A search among crystals that contain bismuth for a chosen effective electron mass

Which of 10 crystals that contain bismuth has an effective electron mass of 0.711 mₑ, within 0.020 mₑ? The effective electron mass is calculated for one candidate at a time, with PBE+D3(BJ) in CP2K.

Below is the minimum direct gap of each candidate, taken from earlier calculations.

| candidate | structure | minimum direct gap (eV) |
|---|---|---|
| SrCuBiSe3 | Cmcm | 1.312 |
| LiBiH4O4 | P2/m | 2.551 |
| LiBiBr4 | C2/m | 2.578 |
| AgBiTeSe | R3m | 0.844 |
| Bi2O3 | P-3m1 | 1.466 |
| AuBiH4O4 | P2/m | 2.661 |
| AlBiSe3 | R3c | 1.129 |
| BiSBr | Pnma | 1.895 |
| BiSbTe2S | R3m | 0.339 |
| RbBiO2 | R-3m | 1.569 |

We can use a trend here. Earlier results for crystals that contain bismuth show that the effective electron mass is mostly larger where the minimum direct gap is larger. This points to the next candidate.

First up: Bi2O3, with an effective electron mass of 0.247 mₑ. That is too low. So a crystal with a larger minimum direct gap comes next: AuBiH4O4, whose minimum direct gap is 2.661 eV. It gives 0.908 mₑ. Next comes a linear estimate: a minimum direct gap of about 2.305 eV. That points to LiBiH4O4, whose minimum direct gap is 2.551 eV. It gives 0.702 mₑ. It meets the tolerance. This crystal is the answer, found after three runs.